At which pressure does the minimum optical phonon frequency of CuBiSeO (P4/nmm) reach 49.9 cm⁻¹, to within 2.0 cm⁻¹? We answer this with PET-OMat-S calculations in UPET. Only the settings 0, 2.5, 5, 7.5 and 10 GPa are available for runs.

Starting at 2.5 GPa, we get 53.9 cm⁻¹. The result lies too high. A single run shows no direction, so we add one at 7.5 GPa, giving 64.7 cm⁻¹.

A linear estimate from the last two runs puts the target near 0.6 GPa. We run at 0 GPa, the closest setting available, and get 45.4 cm⁻¹. There is no setting that works here. The target of 49.9 cm⁻¹ falls between the results for 0 GPa and 2.5 GPa, two neighbouring settings, and both miss it by more than the tolerance. 2.5 GPa is nearer, at 53.9 cm⁻¹. A straight-line estimate gives about 1.3 GPa.